## Biaxial strain in the (0001) plane and the in-plane stress of Pb5Te2S3 (R-3m)

Calculations with PBE in CP2K are used to determine the biaxial strain in the (0001) plane at which Pb5Te2S3 (R-3m) has an in-plane stress of 0.845 GPa, within 0.100 GPa. Calculations are available only at -1.6, -0.8, +0.8 and +1.6 %, so the question can be answered only for these settings.

At −1.6 %, the initial calculation yields −1.222 GPa. As the result is too low and more stretching needs more tensile stress, the search moves to −0.8 %. That run gives −0.601 GPa. According to a linear estimate from the last two runs, the target lies at about +1.06 %. A run at the nearest available setting, +0.8 %, gives 0.561 GPa. Although the last step went the right way, it fell short, so the next run is made further on at +1.6 %. It yields 1.102 GPa. The target 0.845 GPa falls between the results for +0.8 % and +1.6 %, which are adjacent settings. Both miss the tolerance. Closest: +1.6 %, at 1.102 GPa. A straight line between the two results crosses the target near +1.22 %.

All calculations made in the course of the search appear in the following table, in chronological order.

| strain (%) | in-plane stress (GPa) |
|---|---|
| −1.6 | −1.222 |
| −0.8 | −0.601 |
| 0.8 | 0.561 |
| 1.6 | 1.102 |